**Searching among crystals that contain gallium for a wanted formation energy**

I tried to identify which of 9 crystals that contain gallium has a formation energy matching -0.134 eV/atom within 0.010 eV/atom. For this I ran MACE-MPA-0 calculations in MACE 0.3.16, one candidate at a time. From earlier calculations, I already knew the volume per atom of each candidate. These values are listed here:

| candidate | structure | volume per atom (Å³) |
|---|---|---|
| Al2GaSbP2 | P3m1 | 23.41 |
| AlGaNi2 | P4/mmm | 12.20 |
| Al2Ga2As3N | Cm | 19.75 |
| AlGaPN | Pmm2 | 15.34 |
| ScGaInSb3 | I4mm | 27.50 |
| Ga3InSb4 | Pmm2 | 31.30 |
| GaIn2Sb3 | C222_1 | 33.83 |
| Ga2InN3 | Imm2 | 12.96 |
| YAl2Ga2InP6 | Cm | 23.15 |

For crystals that contain gallium, earlier results suggest that the formation energy is mostly higher when the volume per atom is larger. I used this rule to pick candidates.

My first calculation was for Ga2InN3, with a result of -0.315 eV/atom.

The value was too low. I therefore picked YAl2Ga2InP6, with a larger volume per atom of 23.15 Å³, and got -0.497 eV/atom.

The result of YAl2Ga2InP6 went against the trend I had assumed, which means the volume per atom does not explain everything. I continued with the remaining candidates. To bring the result up, I went to GaIn2Sb3, which has a larger volume per atom (33.83 Å³). Its result was -0.132 eV/atom.

This crystal is the one I was looking for, so the search ended there.